## Screening crystals of space group Pc that contain oxygen for a target band gap

Question: which of 11 crystals of space group Pc that contain oxygen reaches a band gap of 3.4 eV, to within 0.1 eV? Candidates are run one after another with HSE06@PBE in GPAW. For the structures, we relied on a prior relaxation with PBEsol.

The table below gives the known mean atomic mass of each candidate.

| candidate | mean atomic mass (u) |
|---|---|
| Al3InO6 | 29.18 |
| Na2BeSiO4 | 18.38 |
| Li2AlGaO4 | 21.82 |
| Li2GeSnN2O2 | 33.15 |
| Li2Ga2SO3 | 29.17 |
| TaAlO4 | 45.32 |
| TaSbO4 | 61.12 |
| HfGeO4 | 52.52 |
| KH2BrCl2O | 29.70 |
| KH2Br3O | 42.40 |
| Cs2ZnCdO3 | 70.23 |

For crystals of space group Pc that contain oxygen, earlier results point to a rule: a higher mean atomic mass usually means a smaller band gap. That guides the choice of candidates.

The search begins with Al3InO6, at 5.2 eV. Too high. We move to a higher mean atomic mass and try HfGeO4 (52.52 u), which gives 5.5 eV. That went the wrong way: HfGeO4 is further from the target, which shows that the mean atomic mass doesn't decide everything. We carry on. Since that is too high, we pick Cs2ZnCdO3, whose mean atomic mass is higher at 70.23 u. Its result is 2.5 eV. From the last two results, a straight line suggests a mean atomic mass of roughly 64.92 u. We try TaSbO4 (61.12 u), the nearest remaining, and get 3.4 eV. TaSbO4 comes out at 3.4 eV, close enough to 3.4 eV. In all, the search needed four runs.